## Choosing among crystals that contain boron by their volumes per atom

We search 10 crystals that contain boron for a volume per atom of 8.3 Å³, allowing 0.3 Å³. The candidates are calculated one after another with PW91, using Quantum ESPRESSO 7.5. The following table gives the known mean atomic mass for each candidate.

| candidate | structure | mean atomic mass (u) |
|---|---|---|
| BAs | NiAs type | 43 |
| InBN2 | P3m1 | 38 |
| BN | zinc blende | 12 |
| InBN2 | R-3m | 38 |
| AlB3N4 | P-43m | 14 |
| AlBN2 | P-4m2 | 16 |
| TaB2 | P6/mmm | 68 |
| Al3BN4 | P-43m | 18 |
| BAs | zinc blende | 43 |
| BAs | wurtzite | 43 |

In crystals that contain boron, as earlier results show, the volume per atom is mostly larger where the mean atomic mass is higher. This points to which candidate to take. The first candidate is BAs (NiAs type), with a volume per atom of 12.7 Å³. The value exceeds the target, which points to a crystal with a lower mean atomic mass. AlB3N4 has 14 u, and its calculation gives 7.1 Å³. A linear estimate based on the last two results points to a mean atomic mass of about 20 u. We take Al3BN4, whose mean atomic mass of 18 u is closest among those left, and get 9.4 Å³. The linear estimate from the last two results is a mean atomic mass of about 16 u. Of the crystals left, AlBN2, at 16 u, is nearest, and it gives 8.2 Å³. This is the crystal we were looking for, so the search ends here.